The minimum optical phonon frequency is to be 32.8 cm⁻¹, within 8.0 cm⁻¹, for one of 16 crystals of two elements. Candidates are calculated singly with PET-OMat-S, using UPET. The following table lists the bulk modulus for each candidate, taken from earlier calculations.

| candidate | structure | bulk modulus (GPa) |
|---|---|---|
| Ti2Ni | antifluorite | 115.7 |
| FeCu3 | Cu3Au type | 131.4 |
| CoPt | P4/mmm | 152.3 |
| Cu3Ag | Cu3Au type | 123.5 |
| FePd3 | Pmmm | 133.0 |
| Al7Ni | P-6m2 | 84.0 |
| Ge5Pb3 | P3m1 | 40.0 |
| CrSn2 | P6_222 | 72.2 |
| Al5Fe3 | P4/mmm | 149.3 |
| Al2Co | P-3m1 | 115.9 |
| Co7Ir | Fmmm | 162.1 |
| WB4 | Immm | 267.2 |
| Si9C | R3m | 93.1 |
| Ta2B | CdI2 type | 207.3 |
| Si5Ge | I-4m2 | 82.7 |
| Co5Pd3 | C2/m | 167.3 |

Among crystals of two elements, a higher bulk modulus has mostly gone with a higher minimum optical phonon frequency in earlier results, and we use this to choose. The calculation for WB4, taken first, gives 359.8 cm⁻¹. Too high. We therefore take Ge5Pb3, whose bulk modulus is lower (40.0 GPa), and obtain 18.1 cm⁻¹. A straight line through the last two results puts the target at a bulk modulus of about 49.8 GPa. Of those left, CrSn2 is nearest (72.2 GPa) and gives 31.4 cm⁻¹. This is the crystal we were looking for, so the search ends here.